Which share of Ge replaced by Si gives Ge (diamond) a mean nearest-neighbour distance of 2.34 Å, to within 0.01 Å? We find out by calculating with LDA in GPAW. The runs are limited to 0, 25, 50, 75 and 100 %, and nothing in between.

At 75 %, our first calculation gives 2.36 Å. We need a lower value but can't tell the direction from one run, so we check 25 %. It gives 2.40 Å.

Fitting a straight line to the last two results, we land at roughly 100 %. The closest setting is 100 %, and there we get 2.34 Å. We now hit 2.34 Å within the tolerance, which finishes the search after three runs.